Which of these 13 crystals of three elements has an effective hole mass of 1.84 mₑ, within 0.10 mₑ? We'll check them one by one, using r2SCAN+rVV10 in VASP 6.6.1. Structures first, then these numbers. The structures were relaxed with PBE. Earlier calculations gave the minimum direct gap for every candidate. The table lists them.

```
candidate,structure,minimum direct gap (eV)
YAlO3,C2/m,4.56
AlGa4N5,R3m,2.25
Ga8As3P5,Pm,1.27
Y3Sc2N5,R-3m,1.06
Al4Ga3As7,R3m,1.21
Bi3AsO7,P-1,2.54
CaCO3,R-3c,5.75
CdCO3,R-3c,4.09
YIn4N5,Immm,0.38
Zr5SiN8,F-43m,1.27
YAl4N5,I4/m,3.33
Mg2Sn3O8,P6_3mc,2.47
TiSi3C4,P3m1,1.60
```

For crystals of three elements, a larger minimum direct gap mostly goes with a larger effective hole mass. That is what earlier results show. So it guides our choice. Let's begin with Al4Ga3As7. We get 0.19 mₑ. Too low. So next we want a larger minimum direct gap. That's CdCO3, at 4.09 eV. It gives 1.78 mₑ. That is close enough to 1.84 mₑ. We are done after two runs.